The task is to find the strain along [010] under uniaxial stress that puts the transverse strain of Al5GaInAs7 (Cm) at -0.5 %, with a tolerance of 0.1 %. We calculate with PBE, using VASP. The available settings are -2, -1, +1 and +2 %. There are no runs at any other setting.

We start at -2 %. That gives 0.5 %. The value so far is too high. Since a crystal that is stretched in one direction usually shrinks across it, the next setting to try is +1 %, on the side that this points to. It gives -0.2 %. A linear estimate from the last two runs gives about +2.3 %. The closest available setting is +2 %, and it gives -0.5 %. Inside the tolerance. The search finishes after three runs.